## A search over the thickness of a film with (110) faces for a given electron affinity of Mg3ZnO4 (P4/mmm)

The exercise asked at which thickness of a film with (110) faces the electron affinity of Mg3ZnO4 (P4/mmm) reached 2.46 eV, within 0.01 eV. Calculations with PBEsol in the unnamed code were used to answer it. The available settings were 4.2, 6.3, 8.5 and 10.6 Å, and no calculations were made between or beyond them.

The first run, at 4.2 Å, gave 2.56 eV.

With the first run at the end of the available range and its result too high, every remaining candidate lay on one side. We took 6.3 Å next and obtained 2.46 eV. With the result inside the tolerance around the target of 2.46 eV, the search finished after two runs.